### Selection by effective electron mass from crystals that contain gallium

Which of 10 crystals that contain gallium has an effective electron mass of 0.28 mₑ, within 0.01 mₑ? Effective electron mass is calculated for one candidate at a time with revPBE in SIESTA.

For each candidate, the band gap from earlier calculations is listed below.

```
candidate   structure  band gap (eV)
GaInO3            R32          1.161
Ga2InP3            R3          0.765
Ga2InAsP2        Imm2          0.419
YScGaN3          I4mm          0.548
AlGa5As6           Cm          0.314
ScAlGaInO6         Cm          2.572
TaGaO4         Cmc2_1          2.367
ScAlGa2N4       P-42m          2.407
AlGa5P6            Cm          1.412
Al2GaInO6          Pm          2.111
```

For crystals that contain gallium, earlier results indicate that the effective electron mass is mostly larger where the band gap is larger. Candidates are selected accordingly.

For Ga2InAsP2, the first candidate, the calculation gives 0.04 mₑ. Since the value is below the target, AlGa5P6 is chosen for its larger band gap (1.412 eV). Result: 0.18 mₑ. A straight line through the last two results puts the target at a band gap of about 2.121 eV. Of the candidates left, Al2GaInO6 comes nearest, at 2.111 eV, and it gives 0.28 mₑ. Search complete: this crystal meets 0.28 mₑ.